This page tracks a search among 11 films that contain silicon. The goal is an ionisation energy of 6.365 eV, give or take 0.080 eV. Candidates are calculated one by one with PBE in the unnamed code. Earlier calculations cover the mean nearest-neighbour distance of each candidate. The values are collected in this table.

```
candidate          crystal structure                   film  mean nearest-neighbour distance (Å)
PtSi2SnC2(010)                  Imm2                  9.7 Å                                1.987
Si5Pb3(11-20)                    R3m                  4.3 Å                                2.507
Si2SO3(100)                        –  8 Å, S at the surface                                1.829
TaSi2SnC2(11-20)                P3m1                  6.2 Å                                2.008
MgSiO3(001)                     C2/m                  5.6 Å                                1.696
Si2GeC(110)                   Pmc2_1                 15.1 Å                                2.008
Si3Ge2SnC2(11-20)               P3m1                  3.6 Å                                1.976
SiGe2Sn3C6(010)                   Cm                 10.2 Å                                1.975
Mg4SiGe(101)                  P4/mmm                  7.2 Å                                2.719
ZnSiO3(100)                     C2/m                 14.9 Å                                1.797
SnSiO4(100)                  P-42_1m                  9.1 Å                                1.764
```

Among films that contain silicon, a larger mean nearest-neighbour distance mostly goes with a lower ionisation energy. This comes from earlier results. It helps us pick the next candidate.

1. First up is TaSi2SnC2(11-20), with an ionisation energy of 4.622 eV.
2. Below target. The next choice is MgSiO3(001), with a smaller mean nearest-neighbour distance of 1.696 Å. Its result is 6.397 eV.

This is the crystal the search was after. It took two runs to find it.